At which pressure does the density of Na2YAuCl6 (Fm-3m) come to 3.385 g/cm³, to within 0.020 g/cm³? This question is addressed through optB88-vdW calculations carried out in CP2K 2026.2. Calculations can be carried out only at the following settings: 0, 2, 4 and 6 GPa.

The initial run was made at 0 GPa and produced 3.060 g/cm³. The value obtained so far is too low. Since pressure raises the density, the next run was made at 2 GPa, which gives 3.233 g/cm³. On a straight-line estimate through the last two results, the target lies at about 3.8 GPa. The next run was therefore made at 4 GPa, the nearest possible setting, and gave 3.378 g/cm³. This value agrees with the target of 3.385 g/cm³ within the tolerance, and the search ends here.